A search among crystals of space group P4/mmm that contain sulfur for a given density

This section reports on a search among 9 crystals of space group P4/mmm that contain sulfur for one with a density of 6.622 g/cm³, with a tolerance of 0.100 g/cm³. Each candidate is calculated in turn with PBE in Quantum ESPRESSO 7.5. The table below gives the known mean atomic mass for every candidate.

| candidate | mean atomic mass (u) |
|---|---|
| Sr2TiNbS6 | 51 |
| Sn2SeS | 87 |
| Ba3ZnP2S | 82 |
| Hf2SN | 101 |
| CaMgS2 | 32 |
| Mg2SeS | 40 |
| SnPb3Te2S2 | 132 |
| Cd2SeS | 84 |
| Ge2SeS | 64 |

Earlier results for crystals of space group P4/mmm that contain sulfur show that those with a higher mean atomic mass mostly have a higher density, and this guides the choice of candidates.

The search started from Hf2SN, for which the calculated density is 11.506 g/cm³. The result lies above the target. Accordingly, Mg2SeS was selected, whose mean atomic mass of 40 u is lower. Its calculation yielded 3.416 g/cm³. Joining the last two results by a straight line gives a mean atomic mass of about 64 u for the target. Among those left, Ge2SeS (64 u) is nearest, and its result was 4.959 g/cm³. The last two results, taken on a straight line, point to a mean atomic mass of approximately 90 u. This is best matched among the remaining crystals by Sn2SeS, with 87 u. The result was 5.484 g/cm³. The search has concluded without a match. On the basis of the results so far and the rule that guided the search, the wanted crystal should have a mean atomic mass between 87 u and 101 u, but none of the untried candidates falls in that interval. The closest result was that of Sn2SeS, at 5.484 g/cm³.